For AlRu (CsCl type), the aim is a volume per atom of 14.5 Å³, within 0.1 Å³. The share of Ru replaced by Pt is varied, and each setting is calculated with PET-OMat-S in UPET 0.3.1. No settings other than 0, 37.5, 62.5, 87.5 and 100 % can be run.

At 62.5 %, the first calculation gives 14.1 Å³. Since the value is too low and one run gives no trend, a further run follows at 87.5 %. It gives 14.5 Å³. With this value the target is reached within the tolerance. The search is complete.